We wish to know the shear strain between [110] and [001] at which the mean nearest-neighbour distance of Ni3Si (Cu3Au type) comes to 2.4380 Å, give or take 0.0020 Å. Calculations with SCAN, carried out in VASP 6.6.1, will settle the question. The calculations can be carried out only at the following settings: 0, +1.2, +2.4 and +3.6 %.

At +1.2 % the calculation gives 2.4286 Å. The value is below the target. One run alone does not show the direction to move in, so we try +2.4 % next and obtain 2.4183 Å. The straight line through the last pair of points crosses the target at about +0.1 %, so the next run is at 0 %, the nearest setting. It yields 2.4390 Å. This meets the target of 2.4380 Å within the tolerance, and the search ends after three runs.